The biaxial strain in the (001) plane at which KMgF3 (cubic perovskite) attains a given band gap

To determine the biaxial strain in the (001) plane at which KMgF3 (cubic perovskite) attains a band gap of 6.93 eV, within 0.02 eV, a series of PBEsol calculations was carried out in SIESTA 5.4.2. Only the settings 0, +0.8, +1.6 and +2.4 % can be examined, as the runs are restricted to these values.

A first run at 0 % produces 7.08 eV. With the first run placed at one end of the range of settings and its result too high, the remaining candidates all lay on one side, and the following run, at +0.8 %, gave 6.98 eV. Since the change was in the right direction but too small, a run at +2.4 % follows, which gives 6.81 eV. According to a linear estimate from the last two runs, the target lies near +1.27 %. At +1.6 %, the nearest setting available, the calculation yields 6.89 eV. The search thus closes without a match. The results at +0.8 % and +1.6 % lie on either side of the target of 6.93 eV, with +1.6 % the nearer at 6.89 eV, but neither is within the tolerance. Joining the two results by a straight line puts the target at approximately +1.24 %.